# Locating the strain along [001] under uniaxial stress at which TiSi (Cmmm) reaches a target mean nearest-neighbour distance

At which strain along [001] under uniaxial stress does the mean nearest-neighbour distance of TiSi (Cmmm) reach 2.6072 Å, within 0.0007 Å? This is answered with LDA calculations in GPAW. Runs are available only at 0, +0.5, +1 and +1.5 %.

First run, at 0 %: 2.5987 Å.
Current result: too low. Because stretching a crystal usually moves its atoms apart, the search moves to +0.5 %. Result: 2.6032 Å.
The last two runs, joined by a straight line, put the target near +0.94 %. The run at +1 %, the closest setting available, gives 2.6076 Å.
This meets the target of 2.6072 Å within tolerance, so no further runs are needed.